Using PBEsol in the unnamed plane-wave code, I went through 15 crystals that contain germanium one at a time to find one with an effective electron mass of 0.74 mₑ, allowing 0.02 mₑ. I started from the minimum direct gap values that earlier calculations had produced for the candidates:

| candidate | structure | minimum direct gap (eV) |
|---|---|---|
| Mg2Ge2Sb3P | C2 | 0.514 |
| Li4Zn2SiGeO8 | Pm | 3.492 |
| HfGeN2 | R3m | 1.371 |
| Hf4SiGeSn2O16 | P-4m2 | 3.281 |
| HfGeO4 | P6_3mc | 4.618 |
| Zn2GeO3 | P6_3mc | 0.992 |
| Ge2SiN4 | Cc | 2.655 |
| Hf2GeSnO8 | Immm | 1.974 |
| Ca3GeSe4 | Pmmm | 1.393 |
| ZrSiGe2O6 | Pmm2 | 2.251 |
| MgBeGe2As4 | I-4 | 0.698 |
| GeSn3O8 | P312 | 2.147 |
| Na2GeO2 | P2_12_12_1 | 2.708 |
| Hf3GeO8 | P312 | 4.628 |
| ZnGePbSe4 | I-4 | 1.059 |

Among crystals that contain germanium, earlier results showed minimum direct gap and effective electron mass mostly rising together: a larger minimum direct gap usually meant a larger effective electron mass. This guided the choice. My first pick was MgBeGe2As4, with a result of 0.19 mₑ. Since the value was too low, I went for Ge2SiN4, with a larger minimum direct gap of 2.655 eV. It came out at 0.30 mₑ. The result was below the target, so the next candidate needed a larger minimum direct gap. I chose HfGeO4 (4.618 eV), which gave 0.74 mₑ. The result was within the tolerance, so the search among the crystals ended here after three runs.